Which of the crystals that contain silicon has the desired formation energy?

The aim was to find, among 11 crystals that contain silicon, a crystal whose formation energy is -0.8302 eV/atom to within 0.1000 eV/atom. Each candidate was calculated separately using r2SCAN+D4 in VASP.

Each candidate's mean atomic mass, which was available beforehand, is given below.

```
candidate             mean atomic mass (u)
Si2SeS3 (P-3m1)                      38.55
LaZnSi (P6_3/mmc)                    77.46
SiTe2 (Ibam)                         94.43
Zn2Si (antifluorite)                 52.95
SiO2 (P6_222)                        20.03
SiS2 (Ibam)                          30.74
SiO2 (I4_1/amd)                      20.03
SiO2 (P3_121)                        20.03
Si2Te3S (Cm)                         78.50
Mg3ZnSi2 (Pn-3m)                     32.41
BaZnSi (P6_3/mmc)                    76.93
```

The choice of the next candidate is guided by earlier results for crystals that contain silicon, in which a higher mean atomic mass mostly coincided with a higher formation energy.

For the first candidate, Si2SeS3, the formation energy comes out as -0.6175 eV/atom.

Since the result is above the target, I chose a crystal with a lower mean atomic mass, namely Mg3ZnSi2 (32.41 u), which gave -0.1170 eV/atom.

For Mg3ZnSi2, the outcome departed from the target instead of approaching it, indicating that the mean atomic mass is only a rough guide. Since the result is above the target, I chose a crystal with a lower mean atomic mass, namely SiO2 (P6_222) (20.03 u), which gave -3.0751 eV/atom.

Draw a straight line through the last two points. It reaches the target at a mean atomic mass of roughly 29.43 u. SiS2, at 30.74 u, is the closest match left. It gives -0.8149 eV/atom.

At -0.8149 eV/atom, SiS2 satisfies the target of -0.8302 eV/atom, after four runs in total.